Among 10 crystals of two elements, a crystal with a minimum direct gap of 6.9 eV (tolerance 0.2 eV) was sought. Each candidate was calculated in turn with PBE in GPAW. The structures were not relaxed in these runs. They had been relaxed earlier with LDA. The mean atomic mass of each candidate was already known and is listed below.

| candidate | structure | mean atomic mass (u) |
|---|---|---|
| GaP | zinc blende | 50 |
| SiGe | P3m1 | 50 |
| Ga2O3 | C2/m | 37 |
| PbS | rock salt | 120 |
| Si7Ge3 | Cm | 41 |
| CO2 | P4_12_12 | 15 |
| HfO2 | Pca2_1 | 70 |
| Sn3N4 | P6_3/m | 59 |
| PbTe | rock salt | 167 |
| GaSb | wurtzite | 96 |

Previous results for crystals of two elements had shown that a higher mean atomic mass was mostly accompanied by a smaller minimum direct gap, and the next pick was based on this. The initial candidate, GaP, yielded a minimum direct gap of 2.2 eV. With the result too low, the search moved to a lower mean atomic mass: CO2 (15 u), which gave 6.9 eV. The requirement was met, and no further crystals were examined.